Search among crystals that contain cobalt for a given Debye temperature

Aim: find which of 12 crystals that contain cobalt has a Debye temperature of 441 K, within 10 K. The Debye temperature is calculated with SevenNet-0 in SevenNet 0.13.0, one candidate at a time.

For each candidate, earlier calculations provide the volume per atom. These values are listed below.

<table>
<tr><th>candidate</th><th>structure</th><th>volume per atom (Å³)</th></tr>
<tr><td>Co2Cu2AgAuSn2</td><td>Pmmm</td><td>15.5</td></tr>
<tr><td>Co2NiPt</td><td>Pmmm</td><td>12.1</td></tr>
<tr><td>HfCo2Si4Ge</td><td>Pm</td><td>14.9</td></tr>
<tr><td>FeCo3</td><td>P2/m</td><td>10.6</td></tr>
<tr><td>AlCo</td><td>CsCl type</td><td>11.6</td></tr>
<tr><td>Co2NiPt</td><td>I4/mmm</td><td>12.2</td></tr>
<tr><td>FeCo3</td><td>Cu3Au type</td><td>11.2</td></tr>
<tr><td>CoNiW2</td><td>Pmmm</td><td>13.3</td></tr>
<tr><td>Rb2Co3S4</td><td>Fmmm</td><td>21.2</td></tr>
<tr><td>Co3IrSi4</td><td>R3</td><td>11.7</td></tr>
<tr><td>AlCo2Mo</td><td>P4/mmm</td><td>12.3</td></tr>
<tr><td>LiCoIrSi</td><td>R-3m</td><td>11.6</td></tr>
</table>

Among crystals that contain cobalt, a larger volume per atom mostly goes with a lower Debye temperature, according to earlier results. We use this to choose the next candidate. Start with Co2Cu2AgAuSn2. The run gives 204 K. The result is too low. Next is a crystal with a smaller volume per atom: FeCo3 (P2/m), with 10.6 Å³. It gives 445 K. This crystal is the one sought. The search ends.